Let's search 14 crystals of space group P2_1/m for one whose minimum direct gap comes to 4.72 eV, within 0.20 eV, calculating one candidate at a time with PBE in VASP 6.6.1. Here is the volume per atom for every candidate, taken from earlier calculations:

```
candidate  volume per atom (Å³)
HfTiSe4                  22.208
ZrTiS4                   19.226
Sc3InN4                  11.910
HfTiS4                   19.021
Ga2AsP                   22.506
Ge2SnN4                  14.122
LaAsSe3                  26.123
LaScO3                   16.242
Li4H3IO3                 13.772
Li4H3BrO3                12.375
Li4H3ClO3                11.430
ZrHfSe4                  23.579
ZrHfO4                   11.385
ZrTiO4                   11.184
```

We can lean on earlier results here. For crystals of space group P2_1/m, a larger volume per atom mostly comes with a smaller minimum direct gap.

1. Our first calculation is for ZrHfSe4, which comes to 0.74 eV.
2. This undershoots. The search turns to Li4H3BrO3, whose volume per atom is smaller at 12.375 Å³. The result is 4.56 eV.

So the search is over, since this crystal is the one being looked for.